# How the biaxial strain in the (100) plane can be chosen to give AlCu3Ag4 (Pmm2) a required density

Our question concerns AlCu3Ag4 (Pmm2): for which biaxial strain in the (100) plane is its density equal to 8.67 g/cm³, within a tolerance of 0.01 g/cm³? We answer it by calculation, using LAMMPS 22 Jul 2025 with EAM. In the present case, a calculation can be run at 0, +1, +2 and +3 % only.

At 0 %, the calculated value is 8.76 g/cm³. The current value is too high. From physics we expect the following: stretching a crystal usually lowers its density. Following this, we continue with +2 % and obtain 8.58 g/cm³. A linear estimate from the last two runs places the target near +1.0 %. The closest setting we can use is +1 %, and there the result is 8.67 g/cm³. Since this value is close enough to the target of 8.67 g/cm³, the search is complete. It took three runs.